This section describes a search for the share of Zr replaced by Hf at which the calculated lattice parameter c of ZrO2 (Pca2_1) equals 5.042 Å within 0.001 Å. All runs used PBEsol as implemented in the unnamed code. Runs are available at 0, 25, 50, 75 and 100 % and at no other settings.

At 50 %, the calculated value is 5.056 Å.

As the result lies above the target and one point alone does not show which way to proceed, we tried 75 % next, obtaining 5.049 Å.

The previous step fell short of the target while moving the right way. The next setting, 100 %, gives 5.042 Å.

As this falls within the tolerance, the search stops, having taken three runs in total.